At which biaxial strain in the (11-20) plane does the maximum zone-centre phonon frequency without LO shift of PtSb (NiAs type) reach 160.30 cm⁻¹, within 2.00 cm⁻¹? This is answered with PET-OMAD-S calculations in UPET 0.3.1. Calculations can be carried out only at the following settings: -2, -1, 0, +1 and +2 %.

A first run at +1 % yields 169.61 cm⁻¹.

To find the direction, a second run is made at +2 %, because the first value is too high. The result is 159.63 cm⁻¹.

This meets the target of 160.30 cm⁻¹ within the tolerance, and no further runs are needed after two runs.

Between the runs, interpolation puts the point of exactly 160.30 cm⁻¹ at about +1.93 %.